Among 10 crystals of space group P4mm that contain germanium, one with an elastic constant C44 of 74.3 GPa (tolerance 3.0 GPa) is sought. Each candidate is calculated in turn with SevenNet-l3i5 in SevenNet 0.13.0.

Earlier calculations give the formation energy of each candidate:

| candidate | formation energy (eV/atom) |
|---|---|
| Ti2Ga2GeSn | -0.396 |
| Zr2V2SiGe | -0.726 |
| Ni3PtSi2Ge2 | -0.335 |
| V2Mn2SiGe | -0.305 |
| Hf2V2SiGe | -0.689 |
| Mg2ZnGeO4 | -1.824 |
| RuWSi3Ge | -0.266 |
| VWSi3Ge | -0.282 |
| Nb2V2SiGe | -0.555 |
| TaWSi3Ge | -0.284 |

Among crystals of space group P4mm that contain germanium, a higher formation energy has mostly gone with a higher elastic constant C44 in earlier results, and the choice follows this.

First: TaWSi3Ge, giving 103.4 GPa.

Above the target, so a lower formation energy is needed: Hf2V2SiGe, at -0.689 eV/atom, gives 62.5 GPa.

A straight line through the last two results puts the target at a formation energy of about -0.572 eV/atom. Nearest among those left is Nb2V2SiGe (-0.555 eV/atom), which gives 72.7 GPa.

This matches 74.3 GPa within the tolerance, so this crystal is the one looked for.